We determine the biaxial strain in the (10-10) plane at which the mean nearest-neighbour distance of Mg2Sn2As3 (R3m) reaches 2.724 Å within 0.002 Å, using PBE calculations in the unnamed code. Calculations are available only at the following settings: -3, -2, -1 and 0 %.

At 0 %, the initial calculation yields 2.746 Å. The current value is too high. Since stretching a crystal usually moves its atoms apart, the next run uses -1 % and gives 2.738 Å.

Taking the last two results as linear gives about -2.7 % for the target. The nearest available setting is -3 %, with 2.721 Å. The target lies between the results at -3 % and -1 %. The intermediate setting -2 % gives 2.730 Å. The search ends without a match. Adjacent settings -3 % and -2 % bracket the target of 2.724 Å, yet both results fall outside the tolerance. The nearest result is 2.721 Å, from -3 %, and a straight line between the two reaches the target near -2.7 %.